The task was to find which of 14 crystals that contain tantalum had a mean nearest-neighbour distance of 1.9940 Å, within 0.0200 Å. The mean nearest-neighbour distance was calculated with SevenNet-0 in SevenNet for one candidate at a time.

The known mean atomic mass of the candidates is listed in the next table.

| candidate | structure | mean atomic mass (u) |
|---|---|---|
| HfTiTaNbN4 | P2/m | 70 |
| TaNb5C6 | P-6 | 60 |
| Ta2PdO6 | P4_2/mnm | 63 |
| K3TaNb2O9 | P4/mmm | 42 |
| Ca3Ta4SnO14 | R-3m | 54 |
| TaOsAs2O8 | I-4 | 54 |
| Hf2TaVO8 | Cmm2 | 60 |
| Li2TaSbO6 | R-3 | 41 |
| Ca2TaSbO6 | I4/m | 48 |
| TaNi3 | Pmmn | 89 |
| TaGaO4 | Pmc2_1 | 52 |
| TaNb2Co8Mo | P3m1 | 78 |
| Sr2YTaO6 | Amm2 | 54 |
| TaCo2Cu | P4/mmm | 91 |

Earlier results showed a trend for crystals that contain tantalum: those with a higher mean atomic mass mostly had a larger mean nearest-neighbour distance. This guided which candidate was tried.

The first calculation was for TaNi3, and the result was 2.5297 Å.

The value was too high. The next candidate therefore had a lower mean atomic mass: Ca2TaSbO6, with 48 u, which gave 2.1209 Å.

Since the result was above the target, I moved to a lower mean atomic mass and took Li2TaSbO6 (41 u). This gave 2.0002 Å.

Since this was close enough to 1.9940 Å, this crystal was the one looked for and the search ended after three runs.